# Adjusting the mean nearest-neighbour distance of ZnTe (zinc blende) by strain along [110] under uniaxial stress

Using PBE in the unnamed code, we look for the strain along [110] under uniaxial stress at which ZnTe (zinc blende) reaches a mean nearest-neighbour distance of 2.665 Å, allowing a deviation of 0.002 Å. Runs exist for -4.5, -3, -1.5 and 0 % and for no other settings, so the question has to be answered on this grid.

A first calculation at 0 % yields 2.676 Å. As stretching a crystal usually moves its atoms apart, and the present value is too high, the search moves towards -1.5 %. With this setting we obtain 2.665 Å. The search ends here after two runs. At -1.5 % the value is 2.665 Å, which meets the target.